Calculations with PBEsol in VASP are used to find the biaxial strain in the (001) plane at which the maximum zone-centre phonon frequency without LO shift of MgTaNbO6 (P4_2nm) comes to 835 cm⁻¹, allowing a deviation of 2 cm⁻¹. Calculations can be performed only at the following settings: 0, +0.75, +1.5 and +2.25 %.

The initial run is made at 0 %. It gives 865 cm⁻¹. The first run used a setting at one end of the available range, and its result was too high. Only settings on one side therefore remain, and the next run uses +0.75 %, which gives 855 cm⁻¹. A linear estimate from the last two results places the target near +2.25 %. The run is therefore made at +2.25 %, the closest setting available, and yields 835 cm⁻¹. This result agrees with the target of 835 cm⁻¹ within the tolerance, and the search ends after three runs.